At which pressure does AlNi (CsCl type) reach a lattice parameter a of 2.833 Å, within 0.002 Å? We settle this with EAM calculations done in LAMMPS 22 Jul 2025. We can run the calculation at 0, 1.5, 3 and 6 GPa, but not at settings between these values.

The first run, at 3 GPa, gives 2.815 Å. Our current value was too low. Physics helps here: pressure usually shortens the lattice parameters. That fixes the side of the next setting, 0 GPa, and the run there gave 2.832 Å. This result is inside the tolerance, so the search is complete.